# Which biaxial strain in the (001) plane brings NaBiBr2F2 (P4mm) to the target density?

Here we search for the biaxial strain in the (001) plane at which the density of NaBiBr2F2 (P4mm) equals 5.98 g/cm³ to within 0.01 g/cm³, using SevenNet-l3i5 in SevenNet 0.13.0. The workflow supports runs at -1, 0, +1 and +2 % and at no other settings.

Our first run is at 0 % and gives 6.01 g/cm³.

So far the result is too high. We know that stretching a crystal usually lowers its density, and that points the search toward +2 %. The run with +2 % gave 5.94 g/cm³.

The linear estimate from the last two runs is about +0.9 %. The nearest setting we can use is +1 %, and it gives 5.98 g/cm³.

We have our answer: +1 %, with a result of 5.98 g/cm³. That took three runs.